### Share of S replaced by Se as a control on the formation energy of Cu3AsS4 (P-43m)

Which share of S replaced by Se gives Cu3AsS4 (P-43m) a formation energy of −0.185 eV/atom, within 0.005 eV/atom, is the question here, and calculations with r2SCAN in the unnamed code settle it. We restrict the runs to 0, 25, 50, 75 and 100 %, and no intermediate settings are computed.

The first run, at 25 %, gives −0.260 eV/atom.

This is too low, and a single run does not show which way to go, so a second run follows at 0 %. It gives −0.292 eV/atom.

A linear estimate places the target at about 84 %. Taking the nearest available setting, 75 %, we obtain −0.209 eV/atom.

Drawing a straight line through the two latest results puts the target near 97 %. At 100 %, the closest setting on offer, the result is −0.188 eV/atom.

This meets the target of −0.185 eV/atom within the tolerance, so no further runs are needed.